Strain along [11-20] under uniaxial stress as a control on the volume per atom of SiC (P6_3mc)

Calculations with PET-MAD-S 1.6 in UPET serve to locate the strain along [11-20] under uniaxial stress at which SiC (P6_3mc) reaches a volume per atom of 10.42 Å³, within 0.01 Å³. Runs are possible at -0.5, 0, +0.5 and +1 % only, so the answer has to be one of these settings.

A first run is made at 0 % and gives 10.35 Å³. The value so far is too low. Since stretching a crystal usually gives it more volume, the next setting is +1 %, which gives 10.42 Å³. That result lies close enough to 10.42 Å³, so no further run is needed.